The question here is which share of S replaced by Se brings the band gap of SbSI (P2_1/m) to 1.28 eV within 0.01 eV, and we address it with RPBE in PySCF 2.15.1. All structures had previously been relaxed with PBEsol, a different method from the one used for the properties. Only the settings 0, 25, 50, 75 and 100 % were available for the calculations, and any answer must be drawn from them.

At 100 %, the initial run gives 1.14 eV. With the first run at a limit of the range and its value too low, the search could move in one direction only. It turned next to 50 %, and the result was 1.25 eV. Drawing a straight line through the last two results places the target near 36 %. The run at 25 %, the nearest possible setting, gives 1.28 eV. The result falls within the tolerance, which ends the search after three runs.